# A search among crystals that contain lanthanum for a chosen minimum direct gap

Among 11 crystals that contain lanthanum, which one has a minimum direct gap of 2.30 eV to within 0.10 eV? We calculate the minimum direct gap with PBE in VASP, taking one candidate at a time. Earlier calculations provide the formation energy of every candidate. These values are collected in the following table.

| candidate | structure | formation energy (eV/atom) |
|---|---|---|
| LaScF6 | P-3m1 | −3.922 |
| LiLaSn2O6 | I-42m | −2.064 |
| La3ScCl4O4 | I4mm | −3.091 |
| Cs2LaLuS4 | C2/m | −1.837 |
| LaScGa2O6 | P4/mmm | −2.317 |
| Cs2LiLaI6 | Fm-3m | −1.615 |
| La2HfS2N2 | P-6m2 | −1.405 |
| NaLaZr2O6 | P4/mmm | −3.173 |
| Li3LaAsP | P3m1 | −1.030 |
| NaCa2LaTi4O12 | P-42m | −3.097 |
| La2LuScO6 | P3m1 | −3.374 |

We know from earlier results that, within crystals that contain lanthanum, a higher formation energy usually comes with a smaller minimum direct gap, and we let this guide the choice.

For LaScF6, the first candidate, the calculation yields 5.16 eV. Since the value is too high, we choose LiLaSn2O6, which has a higher formation energy of −2.064 eV/atom. The calculation yields 1.90 eV. The linear estimate from the last two results is a formation energy of about −2.292 eV/atom. Among the remaining crystals, LaScGa2O6, with −2.317 eV/atom, is nearest, and its value is 2.36 eV. This crystal therefore meets the target of 2.30 eV within the tolerance, and the search ends after three runs.